Goal: find the pressure at which SnPbSeS (R3m) has a mean nearest-neighbour distance of 2.968 Å, within 0.004 Å. We use PBE calculations in VASP 6.6.1. The data set covers 0, 1, 2 and 3 GPa and no other settings.

At 2 GPa, the first run gives 2.939 Å. The value so far is too low. Since pressure usually brings the atoms closer together, the next run uses 1 GPa. It gives 2.956 Å.

By a straight line through the last two points, the target lies at about 0.3 GPa. Nearest setting: 0 GPa. Result: 2.975 Å. No setting meets the target. 0 GPa and 1 GPa are neighbours, and the target of 2.968 Å lies between their results. Neither result is within the tolerance. The closest is 0 GPa, with 2.975 Å. A straight line between the two results reaches 2.968 Å at about 0.4 GPa.